### Crystals of space group C2/m with a specified formation energy

The task is to find, among 13 crystals of space group C2/m, one with a formation energy within 0.080 eV/atom of −1.887 eV/atom. Each candidate requires a separate PBE calculation in VASP. The mean atomic mass of each candidate, known beforehand, is given in the table.

| candidate | mean atomic mass (u) |
|---|---|
| YSc4N5 | 34 |
| ScInO3 | 42 |
| LuFeAg2O4 | 64 |
| Co2IrRu | 103 |
| KLaAl8 | 39 |
| Ca2SnPbO6 | 50 |
| Co2PbAs2H2O10 | 37 |
| TaNbC2 | 74 |
| Zn2Al2GaInO8 | 36 |
| Li2AgBr3 | 60 |
| Al5Co2Pd11 | 79 |
| FeCo3 | 58 |
| Mg2Cu3O5 | 32 |

For crystals of space group C2/m, earlier results indicate that the formation energy is mostly higher where the mean atomic mass is higher. The search uses this as a guide. Calculation begins with Zn2Al2GaInO8, which gives −2.093 eV/atom. Too low. Next: ScInO3, with a higher mean atomic mass (42 u). Result: −2.486 eV/atom. The result for ScInO3 runs counter to the expected trend and moves away from the target, which shows that more than the mean atomic mass is involved. Further candidates are calculated. Since the value lies below the target, FeCo3 is chosen for its higher mean atomic mass of 58 u. It yields 0.019 eV/atom. A straight line through the last two results puts the target at a mean atomic mass of about 46 u. Of the crystals left, Ca2SnPbO6 comes nearest, with 50 u, and gives −1.964 eV/atom. With this result the crystal matches the target of −1.887 eV/atom within the tolerance, and the search stops.